This search looks for the biaxial strain in the (001) plane that gives Si3Ge3N8 (Pm) a minimum direct gap of 3.40 eV. The tolerance is 0.01 eV. Each run uses PBEsol+D3(BJ) in VASP 6.6.1. The structures used here come from an earlier relaxation with PBEsol. Settings are fixed in advance. They are -2.25, -1.5, -0.75 and 0 %, and runs are possible at these only.

The search starts at -2.25 %. The result is 3.42 eV. The first run used the setting at one end of the range. Its value was too high. Only settings on one side remain. The next run uses -0.75 %. It gives 3.37 eV. The last two runs define a straight line. It meets the target near -1.65 %. The run is made at -1.5 %, the nearest setting, and gives 3.40 eV. That is close enough to 3.40 eV. No further runs are needed.